Calculations with PBEsol in ABINIT are made one candidate at a time to find which of 12 crystals of three elements has a band gap of 1.120 eV, within 0.070 eV. Each candidate is listed below with its mean atomic mass, which is already known.

| candidate | mean atomic mass (u) |
|---|---|
| KCuO (I4/mmm) | 39.5 |
| NaNO2 (Imm2) | 17.2 |
| InBN2 (P-4m2) | 38.4 |
| Sc3ZnO (Pm-3m) | 43.2 |
| CoCuW6 (Pm-3) | 153.2 |
| VPO5 (C2/m) | 23.1 |
| ZrTaC2 (P-6m2) | 74.0 |
| BaPbO3 (cubic perovskite) | 78.5 |
| Al2GaP3 (C222) | 36.1 |
| AlGa3Sb4 (P-4m2) | 90.4 |
| YGa5N6 (P-3m1) | 43.5 |
| Ti7IrSi8 (Pm) | 47.0 |

Among crystals of three elements, those with a higher mean atomic mass have mostly had a smaller band gap in earlier results, and the search uses this as a guide.

The search starts with Ti7IrSi8, which gives 0.000 eV. This is below the target, so the next candidate has a lower mean atomic mass: NaNO2, with a mean atomic mass of 17.2 u. It gives 2.394 eV. The linear estimate from the last two results is a mean atomic mass of about 33.1 u. Al2GaP3, with 36.1 u, is the nearest remaining candidate. Its result is 1.468 eV. Linear estimation from the last two results places the target near a mean atomic mass of 43.2 u. The closest remaining candidate is Sc3ZnO, at 43.2 u, which gives 0.000 eV. With the result too low, the search turns to a lower mean atomic mass. InBN2, with 38.4 u, gives 0.802 eV. The search ends without a match. From the results so far and the rule that guided the search, the wanted crystal should have a mean atomic mass between 36.1 u and 38.4 u, but none of the untried candidates lies in that interval. The closest result was that of InBN2, at 0.802 eV.